At what biaxial strain in the (001) plane does the mean nearest-neighbour distance of MgZnO2 (P-4m2) come to 1.9862 Å, within a tolerance of 0.0006 Å? Calculations with MACE-MPA-0 in MACE are used to find out. Calculations for this entry are available only at -1.2, 0, +1.2 and +2.4 %.

At 0 %, the starting point, the calculation yields 1.9911 Å. Given that stretching a crystal usually moves its atoms apart, a result that is too high calls for a move toward −1.2 %. The run there gives 1.9866 Å. The target of 1.9862 Å is met at −1.2 %, where the value is 1.9866 Å, after two runs in total.